Searching crystals of space group P4/mmm for a target mean nearest-neighbour distance

We look for a crystal among 13 crystals of space group P4/mmm whose mean nearest-neighbour distance is 2.0705 Å, to within 0.0300 Å. Each candidate is calculated separately with r2SCAN, using the unnamed plane-wave code. We already know the mean atomic mass of all candidates, as listed here.

```
candidate,mean atomic mass (u)
NbPtRh2,123
V5Mo3,68
NaCa2Nb3O10,34
AlRh2W,104
NbPtRu2,123
CoNiSi2,43
LiNb2BiO6,50
Ti2TaMo3,94
NbWSi4,65
NbCo6Mo,68
CaTi2PbO6,44
Al4CoNi3,43
ScAl2GaP4,37
```

Earlier results for crystals of space group P4/mmm show that those with a higher mean atomic mass mostly have a larger mean nearest-neighbour distance. This guides the choice of the next candidate.

We start with V5Mo3 and obtain a mean nearest-neighbour distance of 2.6245 Å.

Too high. The next candidate should have a lower mean atomic mass, so we take NaCa2Nb3O10, whose mean atomic mass is 34 u. Result: 2.0560 Å.

Hence this crystal is the one we set out to find, and the search ends.